### The pressure at which H3CF (P2_1/c) reaches a target lattice parameter b

The lattice parameter b of H3CF (P2_1/c) is calculated at several values of pressure with rVV10 in the unnamed plane-wave code, until it reaches 7.385 Å to within 0.020 Å. Calculations are available only at 0, 0.5, 1 and 1.5 GPa.

The initial calculation, at 0 GPa, returns 7.441 Å. At this stage the result is too high. It is known that pressure usually shortens the lattice parameters, so the search moved to 0.5 GPa, which gave 7.330 Å. Neither 0 GPa nor 0.5 GPa gives a result within the tolerance, although the target, 7.385 Å, lies between them. The closer of the pair is 0.5 GPa, at 7.330 Å. Interpolating linearly between them gives an estimate of about 0.25 GPa.